## Pressure needed to reach a target lattice parameter c in TiNbO4 (P-4m2)

The task is to find the pressure at which TiNbO4 (P-4m2) has a lattice parameter c of 4.9790 Å, to within 0.0050 Å. The calculations use PBEsol in Quantum ESPRESSO 7.5. The runs were limited to 0, 1.5, 3 and 6 GPa, and any answer has to be chosen from among these settings.

We begin at 0 GPa, where the calculation gives 5.0739 Å. Because pressure usually shortens the lattice parameters, a result that is too high tells us which side to search on. The next run uses 1.5 GPa and gives 5.0479 Å. Drawing a straight line through the last two points gives about 5.5 GPa for the target. The nearest setting we can use is 6 GPa. It gives 4.9798 Å. This meets the target within the tolerance, and the search stops after three runs.